In this exercise we ask at which strain along [1-100] under uniaxial stress the mean nearest-neighbour distance of Ga2InSbAs2 (P3m1) reaches 2.5724 Å, within 0.0004 Å. We answer the question with PBE+D3(BJ) calculations in SIESTA. For this task, the runs have been set up at -2.4, -1.2, 0, +1.2 and +2.4 % and at no other settings.

Our first run is at 0 %, and it comes out at 2.5711 Å.

Our current result is too low, and we know that stretching a crystal usually moves its atoms apart. This tells us which side of the range to search, and the next run, with +2.4 %, gives 2.5733 Å.

If we draw a straight line through the two most recent results, it meets the target near +1.4 %. We therefore run at +1.2 %, the closest setting we can use, and get 2.5723 Å.

The result is within the accepted tolerance, so we can stop.